Tuning the minimum direct gap of Sn2SeS3 (P3m1) by biaxial strain in the (0001) plane

This memo records a search for the biaxial strain in the (0001) plane at which Sn2SeS3 (P3m1) reaches a minimum direct gap of 0.92 eV, give or take 0.01 eV. All runs use optB88-vdW in CP2K 2026.2. Only the following settings can be run: -1, -0.5, 0, +0.5 and +1 %.

Starting point: 0 %, with a result of 0.87 eV. The result lies below the target. To see which way the value moves, I made a second run at +0.5 %. It comes out at 0.83 eV. A straight line through the last two runs reaches the target at about -0.62 %. The nearest available setting is -0.5 %, which gives 0.90 eV. The straight line through the last two results meets the target at about -0.79 %. At -1 %, the closest setting, the result is 0.92 eV. This is close enough to the target of 0.92 eV, and the search ends after four runs.